**Search for a target minimum optical phonon frequency among crystals of space group Cm**

Calculations with SevenNet-0+D3(BJ) in SevenNet, made for one candidate at a time, are used to identify which of 9 crystals of space group Cm has a minimum optical phonon frequency of 133.67 cm⁻¹, within 3.00 cm⁻¹. The following table lists the bulk modulus of each candidate, known from earlier calculations.

```
candidate     bulk modulus (GPa)
Al4SbAs3                    67.4
Mn2Cd2Te3Se                 44.6
Si3Ge3As2P4                 45.4
Sc2Sb2Te3Se3                38.9
Sc2TiSiO7                  131.2
TaNbAl2O8                  181.8
YSc4AlN6                   210.7
Sn3Se4S2                    36.5
Si4SN4O                    117.7
```

Guided by earlier results for crystals of space group Cm, in which a higher bulk modulus mostly came with a higher minimum optical phonon frequency, the search picks its candidates accordingly.

As a starting point, Sc2TiSiO7 is calculated, giving a minimum optical phonon frequency of 126.25 cm⁻¹. Because the last result is too low, TaNbAl2O8 is chosen next for its higher bulk modulus, 181.8 GPa. It yields 96.12 cm⁻¹. The result for TaNbAl2O8 moved away from the target, against the rule of thumb, so the bulk modulus is not all that determines the outcome. The search continues. Because the last result is too low, YSc4AlN6 is chosen next for its higher bulk modulus, 210.7 GPa. It yields 131.62 cm⁻¹. This crystal is therefore the one sought, and the search ends.